### Mg2Al3InO8 (Cm): finding the biaxial strain in the (100) plane that gives the wanted density

The question here is which biaxial strain in the (100) plane gives Mg2Al3InO8 (Cm) a density of 4.35 g/cm³, within 0.01 g/cm³. I calculated it with PBEsol in VASP 6.6.1. Runs are possible at -2.4, -1.6, -0.8 and 0 % and at no other settings.

The first run, at -0.8 %, gives 4.26 g/cm³. The result so far is too low. Since stretching a crystal usually lowers its density, I moved to -1.6 %, which gives 4.31 g/cm³.

From a linear estimate over the last two runs, the target should be near -2.24 %. The nearest setting I can use is -2.4 %: 4.35 g/cm³. This lies within the tolerance, which ends the search after three runs.